In this example we wanted to know at which biaxial strain in the (0001) plane the band gap of W2Te2SeS (P3m1) reached 0.449 eV, within 0.009 eV. We answered this with LDA calculations in GPAW. We restricted ourselves to -3, -1.5, 0 and +1.5 %, because no calculations could be carried out at any other setting.

We began with a run at +1.5 %, which gave 0.280 eV.

We had started at one end of the range, and the result there was already too low. Because no setting lay further out on that side, the search could only continue in the other direction. The next run used -1.5 % and returned 0.390 eV.

The last two runs defined a straight line, which met the target at about -3.1 %. We chose -3 % as the nearest setting, and it gave 0.452 eV.

This met the target of 0.449 eV within the tolerance, so we stopped.